A wanted shear modulus within a set of crystals that contain cobalt

We have 13 crystals that contain cobalt and want one with a shear modulus of 62.3 GPa, give or take 3.0 GPa. The shear modulus is calculated with MACE-MPA-0, using MACE, for one crystal at a time.

The table below lists the volume per atom of each candidate, taken from earlier calculations.

```
candidate     structure  volume per atom (Å³)
YCo3Ni2            Cmmm                13.823
Co2CuW             P3m1                12.700
CoNi2Pt            P4mm                12.339
Ta2Co5Ir           Amm2                12.742
Co6SiGeSn           P-6                12.685
TiAlCo             I4mm                13.883
Co3Pt2             C2/m                13.083
CoCu3             P-6m2                11.704
CoCu5Sn2           Pmm2                14.067
TiCo6W           P4/mmm                11.717
Co2PtRu2Si10        R3m                14.521
FeCo2Pd3           Pmm2                13.648
Fe2Co2Au3Pt        P4mm                14.809
```

The search is guided by a trend seen in earlier results for crystals that contain cobalt, where a larger volume per atom mostly goes with a lower shear modulus.

1. We begin with FeCo2Pd3, which gives 68.4 GPa.
2. To bring the result down, we pick a crystal with a larger volume per atom, namely YCo3Ni2 at 13.823 Å³. The calculation gives 60.3 GPa.

So this crystal fits the target within the tolerance, and we stop here.